The task is to find the thickness of a film with (100) faces at which the band gap of Sc2GeTe2Se2 (Imm2) reaches 0.340 eV, within 0.010 eV. We answer it with PBE calculations in CP2K. The calculations use crystal structures that had already been relaxed with another method, PBEsol. Calculations are available only at 5.6, 8.4, 11.2 and 14 Å, so the answer has to be chosen from among these settings.

We begin at 5.6 Å and obtain 0.588 eV.

We started at one end of the available settings, and the value there is too high. Only the settings on the opposite side can help, so the next run uses 8.4 Å and yields 0.485 eV.

This moved towards the target but fell short, so we go further, to 14 Å, and obtain 0.335 eV.

With this result inside the tolerance, the search is finished.